## Setting the mean nearest-neighbour distance of CdHg2SnSe4 (Pmmm) by biaxial strain in the (001) plane

Which biaxial strain in the (001) plane gives CdHg2SnSe4 (Pmmm) a mean nearest-neighbour distance of 2.732 Å? A deviation of up to 0.005 Å is accepted. The mean nearest-neighbour distance is calculated with PBEsol in VASP. Runs are possible only at -4.5, -3, -1.5 and 0 %.

A first calculation at 0 % gives 2.841 Å.

The result is too high, and stretching a crystal usually moves its atoms apart. So -3 % is the next setting. It yields 2.775 Å.

A linear estimate from the last two points gives about -5.0 %. We run the closest available setting, -4.5 %, and get 2.732 Å.

That is within the tolerance, so no further run is needed. Total: three runs.

The following table gathers the runs above in the order made.

| strain (%) | mean nearest-neighbour distance (Å) |
|---|---|
| 0 | 2.841 |
| -3 | 2.775 |
| -4.5 | 2.732 |